Target: a maximum zone-centre phonon frequency without LO shift of 392 cm⁻¹, within 20 cm⁻¹. Candidates: 11 crystals of four elements. Method: MACE-MPA-0 in MACE, one candidate per run. The table lists the mean nearest-neighbour distance of each candidate, taken from earlier calculations.

```
candidate,mean nearest-neighbour distance (Å)
Sc2Ga2SiO8 (C2/m),1.86
Al2InFe3Co6 (Immm),2.45
Al4Sb2AsP (Pm),2.48
LaYSc2O6 (R32),2.13
ZrHfN2O (I4mm),2.05
TaPb2BiO6 (Fm-3m),2.23
Ga2In3AsP4 (R3m),2.50
HfTa2ZnO8 (P2),1.96
YSc3Ga2N6 (Cm),2.03
HfTaNb2Si8 (Imm2),2.53
BaHf2PbO6 (Pm),2.19
```

For crystals of four elements, mean nearest-neighbour distance and maximum zone-centre phonon frequency without LO shift mostly move in opposite directions in earlier results. A larger mean nearest-neighbour distance therefore suggests a lower maximum zone-centre phonon frequency without LO shift. The first candidate is YSc3Ga2N6. Its maximum zone-centre phonon frequency without LO shift comes out at 611 cm⁻¹. This is too high, so a crystal with a larger mean nearest-neighbour distance is next: TaPb2BiO6, with 2.23 Å. It gives 801 cm⁻¹. TaPb2BiO6 breaks the rule of thumb. Its result lies further from the target. Other factors besides mean nearest-neighbour distance matter. The search continues. Since the value is too high, we try HfTaNb2Si8. Its mean nearest-neighbour distance of 2.53 Å is larger. The result is 406 cm⁻¹. This crystal is the one sought, and the search stops.